To find the biaxial strain in the plane normal to [001] that gives Ta (bcc) a volume per atom of 17.40 Å³ within 0.03 Å³, I ran a series of PBEsol calculations with the unnamed plane-wave code. Only a fixed set of settings could be run, namely -3, -2.5, -2, -1.5, -1, -0.5, 0, +0.5, +1, +1.5, +2 and +3 %.

The starting point was −3 %, where the value came out as 17.27 Å³. It is known that stretching a crystal usually gives it more volume. Because the current value was too low, this pointed to −0.5 % as the next setting, and the run there gave 17.61 Å³. From a straight line through the previous two runs, I estimated about −2.04 %. The nearest setting available was −2 %, where the value came out as 17.40 Å³. This falls within the tolerance, and the search was complete.